# Selecting from films with (11-20) faces a crystal of given surface energy

This section follows a search among 9 films with (11-20) faces for a surface energy of 0.96 J/m², within 0.03 J/m², in which the candidates are calculated one at a time with PET-OMat-S+D3(BJ) in UPET 0.3.1.

As a starting point, the following table lists the mean nearest-neighbour distance for each candidate, as known from earlier calculations.

<table>
<tr><th>candidate</th><th>crystal structure</th><th>film</th><th>mean nearest-neighbour distance (Å)</th></tr>
<tr><td>GaAlSb2(11-20)</td><td>R3m</td><td>11.0 Å</td><td>2.656</td></tr>
<tr><td>Al2Ga3P5(11-20)</td><td>R3m</td><td>5.8 Å</td><td>2.339</td></tr>
<tr><td>Ca2IN(11-20)</td><td>R-3m</td><td>3.8 Å</td><td>2.483</td></tr>
<tr><td>LiInTe2(11-20)</td><td>P3m1</td><td>6.9 Å</td><td>2.710</td></tr>
<tr><td>Y3AlN4(11-20)</td><td>R-3m</td><td>6.7 Å</td><td>2.097</td></tr>
<tr><td>LiGdSe2(11-20)</td><td>R-3m</td><td>8.1 Å</td><td>2.620</td></tr>
<tr><td>HgZnTe2(11-20)</td><td>R3m</td><td>8.9 Å</td><td>2.664</td></tr>
<tr><td>AlAs(11-20)</td><td>wurtzite</td><td>12.0 Å</td><td>2.438</td></tr>
<tr><td>GaP(11-20)</td><td>wurtzite</td><td>7.7 Å</td><td>2.334</td></tr>
</table>

Earlier results for films with (11-20) faces show that those with a larger mean nearest-neighbour distance mostly have a lower surface energy. This guides the choice among the candidates.

We begin with HgZnTe2(11-20), for which the calculation gives 0.31 J/m².

The value is below the target, and the next candidate is therefore Ca2IN(11-20), whose mean nearest-neighbour distance of 2.483 Å is smaller. Its result is 0.58 J/m².

Being too low, this points towards a smaller mean nearest-neighbour distance. The candidate GaP(11-20), with a mean nearest-neighbour distance of 2.334 Å, gives 0.93 J/m².

This is the crystal that was sought, and the search ends here.